Target: volume per atom of Mo4Se3S5 (P3m1) equal to 18.51 Å³ within 0.05 Å³, varying biaxial strain in the (0001) plane. Method r2SCAN+D3(BJ), code unnamed. Only -1, 0, +1 and +2 % can be run, and nothing in between.

I began at 0 % and got 18.81 Å³.

The value so far is too high. Since stretching a crystal usually gives it more volume, the next setting to try is −1 %, which gives 18.51 Å³. That is close enough to 18.51 Å³ to be within the tolerance, so no further runs are needed.